The question is which of 13 crystals that contain cadmium has a formation energy of -2.015 eV/atom, within 0.020 eV/atom. I calculated candidates one at a time using PBEsol in VASP.

I had the mean atomic mass for every candidate beforehand. Here it is:

\begin{tabular}{lr}
\hline
candidate & mean atomic mass (u) \\
\hline
ZnCdHgTe3 (Imm2) & 126.86 \\
CdHgS2 (Ima2) & 94.28 \\
Cd4AsPCl2 (Pm) & 78.30 \\
Zn2Cd5Se6S (R3m) & 85.62 \\
Zn2Cd2TeS3 (P3m1) & 72.42 \\
V2Cd2O7 (C2/m) & 39.88 \\
Zn3CdSe4 (Cm) & 78.05 \\
MgCdGe2As4 (I-4) & 72.71 \\
CaCd2BiAs (P3m1) & 109.76 \\
Zn3CdTe4 (P-43m) & 102.37 \\
Zn3Cd2TeS4 (R3m) & 67.68 \\
Na2Cd3Te4 (P-43m) & 99.29 \\
CdGeBiP (R3m) & 106.25 \\
\hline
\end{tabular}

I chose the next candidate using a trend from earlier results for crystals that contain cadmium: where the mean atomic mass is higher, the formation energy is mostly higher as well.

First candidate: CdGeBiP, with 0.083 eV/atom. To bring the value down I chose V2Cd2O7, with a lower mean atomic mass (39.88 u). It gives -2.005 eV/atom. That is close enough to -2.015 eV/atom, so the search ends with this crystal.